B6P (R-3m): vary pressure until the c-axis lattice thermal conductivity at 300 K is 141.99 W/(m K) (tolerance 0.70 W/(m K)). Calculated with PET-MAD-S 1.6 using UPET. Runs are available only at 0, 5, 10 and 15 GPa.

First run at 0 GPa gives 127.36 W/(m K). Result of the first run is below the target. That run already sat at the limit of the range, so the search can only move one way. 10 GPa gives 133.55 W/(m K). The last step helped but did not reach the target, so 15 GPa is next. It gives 142.23 W/(m K). This is within the tolerance around the target of 141.99 W/(m K), so the search ends here after three runs.

For reference, the runs in the order performed:

```json
[
  {"pressure (GPa)": 0, "c-axis lattice thermal conductivity at 300 K (W/(m K))": 127.36},
  {"pressure (GPa)": 10, "c-axis lattice thermal conductivity at 300 K (W/(m K))": 133.55},
  {"pressure (GPa)": 15, "c-axis lattice thermal conductivity at 300 K (W/(m K))": 142.23}
]
```